The task: find the biaxial strain in the (10-10) plane at which ScAl2InO6 (R3) has an in-plane stress of −6.34 GPa, give or take 0.60 GPa. Each trial is a SevenNet-0 calculation run in SevenNet. The available settings are limited to -2, -1, +1 and +2 %.

At −1 %, the first calculation gives −2.90 GPa.

So far the result is too high. Here it helps that more stretching needs more tensile stress. Following that, we move to −2 %, which gives −5.93 GPa.

The result falls within the tolerance, so the search is finished after two runs.